Which of 13 films with (100) faces has an ionisation energy of 5.190 eV within 0.100 eV? Ionisation energy is calculated one candidate at a time with PBEsol in GPAW. Below are the band gaps of all candidates, as calculated earlier.

```
candidate	crystal structure	film	band gap (eV)
SnPb2S3(100)	Immm	8.3 Å	0.99
K2S3(100)	Cmc2_1	14.3 Å	1.31
Si2Ge3Sn(100)	I-4m2	4.1 Å, H-capped	1.38
Zn2CdTe3(100)	I-4m2	8.8 Å	1.62
Ga3InO6(100)	–	12 Å, In at the surface	2.12
BaSrO4(100)	Pmn2_1	10.1 Å	2.43
Al4N3F3(100)	C2	4.1 Å	0.49
Ag2Se(100)	P2_12_12_1	4.5 Å	1.23
Ga5SbAs4(100)	Imm2	8.1 Å	0.89
Sr2Ca2Bi2O(100)	Imm2	9.6 Å	0.28
ZrSe2(100)	Pca2_1	10.0 Å	0.80
Ga3Sb2As(100)	Imm2	4.2 Å	1.10
BaSrHfTiO6(100)	I-4	11.4 Å	2.86
```

Earlier results for films with (100) faces show that a larger band gap mostly goes with a higher ionisation energy. This guides the choice of candidates.

The first candidate, K2S3(100), gives 4.740 eV. Below the target, so a larger band gap is tried next. Zn2CdTe3(100), at 1.62 eV, gives 5.190 eV. Match found after two runs: this crystal meets 5.190 eV within tolerance.